The task is to find a crystal with a maximum lasting d-shell moment of 2.59 μB, within 0.10 μB, among 15 crystals of four elements. Calculations run one by one with PBEsol+DMFT in w2dynamics. Geometry relaxation was done separately, using r2SCAN. DMFT describes the paramagnet at 600 K.

The following table gives the maximum instantaneous d-shell moment of each candidate. All values come from earlier calculations.

```
candidate,structure,max. instantaneous moment of a d shell (μB)
TaNbVN3,P-6,1.7
CrWAsO,P4/nmm,3.6
Al3CoNiRu,P3m1,1.3
TiMnAlPt,F-43m,1.8
Sr3Ca3V4O14,Cmmm,1.6
ZrTiCN,R3m,1.5
Ga4Co6GeSn3,C2,1.4
FeCoNi4Pt3,Cm,2.9
Sc3Al3Ga2Ru,P-62m,1.4
LiHfAlPd,F-43m,0.8
HfTaNb2C2,P3m1,1.7
ZrTiW2N2,Amm2,1.5
NiCuPd2Sn4,C2/m,1.0
In2NiAgAu,P3m1,1.0
NiCuAgSn,Pmmm,0.9
```

The search relies on earlier results for crystals of four elements. In these, the maximum lasting d-shell moment is mostly larger where the maximum instantaneous d-shell moment is larger.

1. TaNbVN3 is calculated first. It gives 0.13 μB.
2. The value is too low, so the search moves to a larger maximum instantaneous d-shell moment. CrWAsO has 3.6 μB, and its result is 3.49 μB.
3. Drawing a straight line through the last two results gives a maximum instantaneous d-shell moment of about 3.1 μB. FeCoNi4Pt3, at 2.9 μB, is the nearest candidate left. Its result is 2.65 μB.

This is the crystal the search was for. The search ends.